## Among crystals of three elements, one crystal with the wanted mean nearest-neighbour distance

Calculations with SevenNet-l3i5 in SevenNet 0.13.0 are made for one candidate after another, to find which of 12 crystals of three elements has a mean nearest-neighbour distance of 2.434 Å within 0.020 Å.

Known values of the mean atomic mass for the candidates are as follows.

```
candidate	structure	mean atomic mass (u)
LaAl2B	P6_222	50.9
Lu3InN	Pm-3m	130.7
SrZrO3	Cmcm	45.4
NiPt2Ir2	C2/m	166.7
LaScO3	cubic perovskite	46.4
Si5Sn2Pb	Pm	73.1
Pd2SiGe	Pmn2_1	78.4
Sr2CaF6	Immm	36.6
Cr4BC	I422	38.5
Si2SnC3	P3m1	35.2
ZrHf3N2	Imma	109.1
Sc3CuO	Pm-3m	42.9
```

The choice is guided by earlier results for crystals of three elements: in these, a higher mean atomic mass mostly accompanies a larger mean nearest-neighbour distance.

The calculation for Sc3CuO, the first candidate, gives a mean nearest-neighbour distance of 2.341 Å.

The value lies below the target. The next candidate has a higher mean atomic mass: LaAl2B, at 50.9 u, which gives 2.426 Å.

This crystal is the one sought, and the search ends here.